Finding the strain along [001] under uniaxial stress at which SiO2 (rutile) reaches a target mean nearest-neighbour distance

I looked for the strain along [001] under uniaxial stress that brings the mean nearest-neighbour distance of SiO2 (rutile) to 1.745 Å, within 0.001 Å, using BKS in LAMMPS 22 Jul 2025 and trying one setting after another. Runs are possible only at -3, -2, -1 and 0 %, so that is the set of settings to choose from.

The first run, at −2 %, gave 1.736 Å.

The value so far was too low, and since stretching a crystal usually moves its atoms apart, the next setting had to lie on the side that corrects this. I chose −1 %, which gave 1.745 Å. Since this lies within the tolerance, the search was complete after two runs.